### Finding the biaxial strain in the (001) plane at which TiH (P4_2/mmc) reaches a target density

Here the biaxial strain in the (001) plane is varied until the density of TiH (P4_2/mmc) comes to 4.08 g/cm³, allowing 0.01 g/cm³ either way. Each run is a PBEsol calculation in Quantum ESPRESSO. Runs can be set up at -1.5, 0, +1.5 and +3 %, but not at any setting other than these.

A first run at −1.5 % comes out at 4.27 g/cm³. So far the result is too high, and because stretching a crystal usually lowers its density, the search moves to +1.5 %. That run gives 4.13 g/cm³. From a straight line through the two most recent results, the target should be at about +2.6 %. The run at +3 %, as close as possible to that, gives 4.07 g/cm³. That falls within the tolerance around the target, which ends the search.

The full list of runs, in the order they were carried out, is below.

| strain (%) | density (g/cm³) |
|---|---|
| −1.5 | 4.27 |
| 1.5 | 4.13 |
| 3 | 4.07 |